## Matching a wanted effective electron mass within crystals that contain silicon

This search runs through 10 crystals that contain silicon one by one. It stops at an effective electron mass of 0.268 mₑ, within 0.010 mₑ. All calculations use r2SCAN in VASP 6.6.1. All crystal structures come from an earlier relaxation with PBE. Earlier calculations supply the minimum direct gap for each candidate. The table below gives them.

```
candidate          minimum direct gap (eV)
SiCO4 (C222_1)                         7.1
Mg2SiSnN4 (I-4)                        2.8
Si3SnC4 (R3m)                          2.4
Si4SnC5 (I-4m2)                        1.6
SiGeSnN4 (Pm)                          1.9
Zr2TiSiO8 (P-4m2)                      2.6
Mg4HfSiO8 (C2/m)                       4.0
Si2SnO6 (C2)                           4.0
SnSiO4 (I4_1md)                        2.8
Zr2TiSiO8 (I-4m2)                      4.0
```

Among crystals that contain silicon, a larger minimum direct gap mostly goes with a larger effective electron mass. Earlier results show this. The choice of candidate follows it.

1. Candidate one is SiCO4. Result: 0.542 mₑ.
2. The value lies above the target. A candidate with a smaller minimum direct gap is needed. Si2SnO6, at 4.0 eV, gives 0.597 mₑ.
3. Against expectation, Si2SnO6 moved the result away from the target. The minimum direct gap does not explain everything. To bring the result down, we pick a crystal with a smaller minimum direct gap, namely SnSiO4 at 2.8 eV. The calculation gives 0.283 mₑ.
4. The result is too high. Next is Si3SnC4, with a smaller minimum direct gap (2.4 eV). It gives 0.306 mₑ.
5. The rule of thumb fails for Si3SnC4. The result moved away from the target. The minimum direct gap is only a partial guide. To bring the value down, the next candidate has a smaller minimum direct gap: SiGeSnN4 (1.9 eV). The result is 0.274 mₑ.

This crystal fits the requirement. No further candidates are needed.